# Search among crystals that contain yttrium for a wanted band gap

Among 9 crystals that contain yttrium, we looked for a crystal with a band gap of 1.38 eV, within 0.10 eV. Each candidate was calculated separately with PBEsol in VASP 6.6.1.

We started from the mean nearest-neighbour distance of the candidates, which earlier calculations had already provided, as given below.

| candidate | mean nearest-neighbour distance (Å) |
|---|---|
| YTaSi2O8 (I-4) | 1.741 |
| Y4TeSeO4 (Cmmm) | 2.437 |
| Y2ScAl2InN6 (C2/m) | 2.196 |
| RbYSO (Pmm2) | 2.432 |
| YPb2 (P6/mmm) | 3.217 |
| YNbSi2O8 (I-4m2) | 1.722 |
| NaCaYCu2S4 (P-42m) | 2.508 |
| YBiTeSe (R3m) | 2.968 |
| YSc3Pt4Sb4 (P-43m) | 2.739 |

Previous results for crystals that contain yttrium pointed to a smaller band gap in those with a larger mean nearest-neighbour distance, and this served as the guide for the search.

1. NaCaYCu2S4 was taken first, and its band gap came out at 1.25 eV.
2. With the result too low, we chose RbYSO, whose mean nearest-neighbour distance of 2.432 Å was smaller. Its calculation gave 1.41 eV.

With this result close enough to 1.38 eV, the search among the crystals was complete.